Selecting a crystal with a target minimum direct gap from crystals of space group P-4m2

From 13 crystals of space group P-4m2, a crystal with a minimum direct gap of 2.143 eV, within 0.100 eV, was sought. Each candidate was calculated individually with PBE in VASP.

Values of the volume per atom from earlier calculations are given for all candidates in the table that follows.

| candidate | volume per atom (Å³) |
|---|---|
| MgCdTe2 | 35.33 |
| ScNbO4 | 10.85 |
| Li4Ti2SiGeO10 | 10.85 |
| Ga4P3N | 18.29 |
| Zr2HfSnO8 | 11.61 |
| MgZnS2 | 21.61 |
| Mg3CdO4 | 13.29 |
| TaInN2F2 | 11.95 |
| Li4Zr2SiGeO10 | 11.61 |
| LaTaO4 | 12.79 |
| InBP2 | 18.07 |
| LaNbO4 | 12.83 |
| LuZnAlC2 | 14.23 |

Earlier results for crystals of space group P-4m2 had shown a tendency for those with a larger volume per atom to have a smaller minimum direct gap, and the search made use of this. A first calculation for Ga4P3N yielded a minimum direct gap of 0.507 eV. The next candidate, ScNbO4, was chosen for its smaller volume per atom of 10.85 Å³, because the previous value was too low. It gave 2.137 eV. This matched the target of 2.143 eV within the tolerance, so this crystal was the one being looked for.